The search is for a crystal among 10 crystals that contain silicon whose maximum zone-centre phonon frequency without LO shift is 388 cm⁻¹, within 30 cm⁻¹. Candidates are calculated one at a time with SevenNet-l3i5 in SevenNet 0.13.0.

The table below lists the mean nearest-neighbour distance of each candidate, taken from calculations made earlier.

| candidate | mean nearest-neighbour distance (Å) |
|---|---|
| PtSiPb (half-Heusler) | 2.7727 |
| CoWSi (half-Heusler) | 2.4061 |
| Zr3Si5C8 (P3m1) | 1.9503 |
| HfNiRuSi2 (Cccm) | 2.4202 |
| Mg3NiSi2O8 (Pmc2_1) | 1.7722 |
| Pt4Si3Ge (Pmn2_1) | 2.4350 |
| Pt4Si3Ge (R3m) | 2.5148 |
| TiZn2SiO6 (P4/mmm) | 1.9439 |
| FeNi2Si (Heusler) | 2.4615 |
| LuAlSi2O7 (C2/c) | 1.7079 |

Since earlier results for crystals that contain silicon mostly pair a larger mean nearest-neighbour distance with a lower maximum zone-centre phonon frequency without LO shift, the candidates are chosen accordingly.

For TiZn2SiO6, the first candidate, the calculated maximum zone-centre phonon frequency without LO shift is 956 cm⁻¹. Too high a result calls for a larger mean nearest-neighbour distance. The choice falls on Pt4Si3Ge (R3m), whose mean nearest-neighbour distance is 2.5148 Å, and it gives 329 cm⁻¹. A straight line through the last two results puts the target at a mean nearest-neighbour distance of about 2.4611 Å. Among the crystals left, FeNi2Si comes nearest, with 2.4615 Å, and it gives 235 cm⁻¹. The rule of thumb fails for FeNi2Si, whose result lies further from the target. Other things besides the mean nearest-neighbour distance matter, and the search continues. To raise the value, a crystal with a smaller mean nearest-neighbour distance is needed. CoWSi, with 2.4061 Å, gives 390 cm⁻¹. With this result the search is complete after four runs, and this crystal is the one sought.